# Finding the biaxial strain in the (001) plane that gives MgTi2O5 (Cmcm) the wanted minimum direct gap

At which biaxial strain in the (001) plane does the minimum direct gap of MgTi2O5 (Cmcm) come to 2.582 eV, within 0.010 eV? We answer this with PBE calculations in VASP. The workflow supports runs at 0, +1, +2 and +3 % and at no other settings.

At +1 %, the first run gives 2.743 eV. That is too high, and one run does not tell us which way to go, so we try a second run at 0 %. It gives 2.823 eV. A linear estimate based on the last two runs gives about +3.0 %. The closest available choice is +3 %, which yields 2.579 eV. That is inside the tolerance for a target of 2.582 eV, so we stop after three runs.